The lattice parameter a of ZnSiN2 (P3m1) as a function of pressure

Problem: determine the pressure that gives ZnSiN2 (P3m1) a lattice parameter a of 3.0626 Å ± 0.0030 Å. Method: MACE-MPA-0, as run in MACE. The admissible settings are 0, 3, 6 and 9 GPa, and no values between them are computed.

We begin at 0 GPa, which yields 3.0838 Å. The current value is too high, and pressure usually shortens the lattice parameters. Accordingly, 3 GPa is chosen next. It gives 3.0640 Å. With 3.0640 Å at 3 GPa, the target of 3.0626 Å is met. In all, two runs were made.